## Search among films that contain boron for a crystal with a specified electron affinity

Among 16 films that contain boron, the aim was to find one with an electron affinity of 1.428 eV within 0.100 eV. The electron affinity was calculated for one candidate at a time with PBEsol in GPAW 26.7.0.

The band gap of each candidate, known from earlier calculations, is listed below.

```
candidate,crystal structure,film,band gap (eV)
InBAs2(11-20),P3m1,3.8 Å,0.865
B4PN3(11-20),P3m1,6.7 Å,0.879
BAs(110),zinc blende,16.9 Å,0.211
Al2B3P5(010),Cm,3.4 Å,1.475
Al4BSb5(100),Imm2,8.4 Å,0.462
Ba2CaB2O6(100),C2/m,4.2 Å,2.259
B2SbAs(11-20),R3m,7.1 Å,0.260
AlBAsN(11-20),R3m,6.5 Å,1.107
AlBBiAs(11-20),R3m,7.9 Å,0.425
AlGa2BAs4(11-20),P3m1,5.8 Å,0.185
Ca2ZrGeB2P2(100),–,"8 Å, Zr at the surface",0.260
Sr2MgB2O6(100),C2/m,3.9 Å,2.742
Al2BAs2P(010),–,"11 Å, P at the surface",0.610
Ca3BN3(110),P4/mmm,12.5 Å,0.682
BP(10-10),wurtzite,8.3 Å,0.608
B3PN2(11-20),P3m1,6.9 Å,0.177
```

Among films that contain boron, earlier results showed that the electron affinity was mostly smaller where the band gap was larger, and candidates were chosen accordingly.

The initial candidate, Al2BAs2P(010), gave an electron affinity of 3.993 eV. As the last result was too high, the search moved to a larger band gap and took Ba2CaB2O6(100) (2.259 eV), giving 1.387 eV. This matched the target of 1.428 eV within the tolerance, so this crystal was the one being looked for.